We look for a minimum direct gap of 0.775 eV, within 0.030 eV, among 11 crystals of space group Pm that contain sulfur, calculating one candidate at a time with PBE+D3(BJ) in VASP.

The table below lists the mean nearest-neighbour distance of every candidate, taken from earlier calculations.

| candidate | mean nearest-neighbour distance (Å) |
|---|---|
| HfSn3Se4S4 | 2.615 |
| Li2H2SO | 1.415 |
| Al8Te2Se5S | 2.460 |
| Al8Se5S3 | 2.374 |
| Hf4SeS7 | 2.544 |
| Ga8Te2Se5S | 2.469 |
| Bi3SbTe3S3 | 2.894 |
| In8Te2Se5S | 2.668 |
| Bi4Te3Se2S | 2.917 |
| Ga8Te3Se3S2 | 2.461 |
| Al4Se3S | 2.400 |

For crystals of space group Pm that contain sulfur, earlier results suggest that the minimum direct gap is mostly smaller when the mean nearest-neighbour distance is larger. We let this guide the search.

1. The first candidate is Li2H2SO, with a minimum direct gap of 3.541 eV.
2. This lies above the target. A crystal with a larger mean nearest-neighbour distance comes next, namely HfSn3Se4S4 (2.615 Å), and the result is 0.771 eV.

This is the crystal we were looking for.